**Reaching a target density for Ti2SnPb3O9 (P4/mmm) by varying the pressure**

The aim here is to find the pressure at which Ti2SnPb3O9 (P4/mmm) has a density of 8.758 g/cm³, to within 0.030 g/cm³, using r2SCAN in VASP 6.6.1. Runs can be carried out at 0, 3, 6 and 12 GPa but not in between or beyond these settings.

We start at 0 GPa, which gives 8.544 g/cm³. It is well established that pressure raises the density. With the current value too low, the sensible next choice is 6 GPa, and it yields 8.808 g/cm³. The target is now enclosed by the results at 0 GPa and 6 GPa. Trying 3 GPa, which lies between them, gives 8.680 g/cm³. The target of 8.758 g/cm³ falls in the gap between two neighbouring settings, 3 GPa and 6 GPa. Since neither result is within the tolerance, there is no setting to report. The best available is 6 GPa, which gives 8.808 g/cm³, and a linear estimate between the two places the target at about 4.8 GPa.